# Tuning the mean nearest-neighbour distance of Cs2BrCl (P4mm) by biaxial strain in the (001) plane

This section determines the biaxial strain in the (001) plane for which Cs2BrCl (P4mm) has a mean nearest-neighbour distance of 3.6753 Å, with a tolerance of 0.0020 Å. The calculations were done with GPAW at the PBE level. Permitted settings for the runs: -1.5, -1, -0.5 and 0 %.

Run 1 at 0 % gives 3.7058 Å.
The current result is too high. Since stretching a crystal usually moves its atoms apart, the next run uses −0.5 %, on the side this indicates. It gives 3.6955 Å.
A linear estimate from the last two points puts the target near −1.48 %. The run at −1.5 %, the closest available setting, gives 3.6755 Å.
This is within the tolerance, and the search ends.